Which strain along [0001] under uniaxial stress gives NaYbS2 (R-3m) a minimum direct gap of 3.154 eV within 0.005 eV? Calculations with PBEsol in VASP answer this. No settings other than -2, -1, 0, +1 and +2 % can be run.

We start at 0 % and obtain 3.115 eV. The value is below the target. To see the direction of change, the next run is at +1 %, which gives 3.088 eV. A straight line through the last two runs reaches the target at about −1.4 %. The nearest available setting is −1 %, which gives 3.141 eV. The last step did not go far enough. Continuing in the same direction to −2 % yields 3.154 eV. This meets the target within the tolerance, which ends the search.

The runs, in the order in which they were made:

| strain (%) | minimum direct gap (eV) |
|---|---|
| 0 | 3.115 |
| 1 | 3.088 |
| −1 | 3.141 |
| −2 | 3.154 |